We want to find, among 14 crystals that contain oxygen, one with an elastic constant C33 of 320 GPa give or take 10 GPa. Each candidate is calculated in turn using UPET with PET-OMat-S. Earlier calculations give the volume per atom of all candidates, collected in the following table.

```
candidate          volume per atom (Å³)
SrZnO2 (P4/mmm)                  14.280
K2IrMoO6 (P4/mmm)                12.425
Mg4CdO5 (I-4m2)                  13.132
Al3Fe3S4O4 (R3m)                 13.989
YGaIn2O6 (P-6m2)                 13.564
ZnCdO2 (P-4m2)                   14.548
Cu3SnO (P-4m2)                   14.944
CuPdO2 (R-3m)                    11.431
VTlO3 (R-3)                      24.963
CdCo2O3 (I-4m2)                  13.689
Li2Cr3SO8 (R-3m)                 10.380
Li2TaAsO6 (R3)                    9.847
LaHfTaO6 (P312)                  14.533
Ba2TiSnO6 (P4mm)                 14.111
```

Among crystals that contain oxygen, a larger volume per atom has mostly gone with a lower elastic constant C33 in earlier results, and the search uses this to choose candidates.

To begin, we calculate Al3Fe3S4O4 and obtain 199 GPa. Too low, so we pick a candidate with a smaller volume per atom. Li2Cr3SO8 has 10.380 Å³ and gives 268 GPa. The result is below the target. Next is Li2TaAsO6, whose volume per atom is smaller at 9.847 Å³, and it comes out at 318 GPa. This is the crystal we were looking for, and the search ends here.